Which share of S replaced by Te sets the mean nearest-neighbour distance of CaS (rock salt) to a given value

The aim is the share of S replaced by Te at which CaS (rock salt) has a mean nearest-neighbour distance of 2.883 Å (tolerance 0.020 Å). Runs were done with SCAN in VASP. Only 0, 25, 50, 75 and 100 % can be run, and nothing in between.

At 0 % the result is 2.846 Å. Result of the first run is too low, and it was taken at the outermost setting. The search therefore continues on the only side left, with 50 %, giving 3.035 Å. The target is bracketed by 0 % and 50 %. At 25 %, between the two, the result is 2.941 Å. Neither 0 % nor 25 % gets within the tolerance, although the two are neighbours and their results enclose 2.883 Å. Closest: 0 % (2.846 Å). If the value varied linearly between them, the target would be reached at about 10 %.